Which pressure gives Li2HfPbSe4 (Pmm2) a lattice parameter b of 5.4110 Å, within 0.0004 Å? This is found by calculation, with PBEsol in Quantum ESPRESSO 7.5. Runs are possible only at 0, 1, 2 and 3 GPa.

First run at 0 GPa: the result is 5.4123 Å.

The value so far is too high. Since pressure usually shortens the lattice parameters, the next setting is 2 GPa, on the side this points to. It gives 5.4065 Å.

With the target between the results at 0 GPa and 2 GPa, the run at 1 GPa comes next and gives 5.4112 Å.

The result is within the tolerance. The search is complete after three runs.

Exactly 5.4110 Å would lie at roughly 1.04 GPa, by interpolation between runs.